This section follows a search for the pressure that gives PtSiSnC (P3m1) a lattice parameter a of 3.2594 Å, within 0.0070 Å, the lattice parameter a being calculated with PET-OMat-S in UPET. The search is confined to the settings 0, 3, 6, 9 and 12 GPa, since these are the only ones at which a run can be made.

We begin at 0 GPa, where the calculation gives 3.3392 Å. It is known that pressure usually shortens the lattice parameters. With the current value too high, this fixes the side on which the search must continue, and the run with 3 GPa returned 3.2961 Å. A linear estimate from the last two results places the target at about 5.6 GPa, so the next run is made at 6 GPa, the closest setting available, and gives 3.2570 Å. With this value inside the tolerance, the search comes to an end.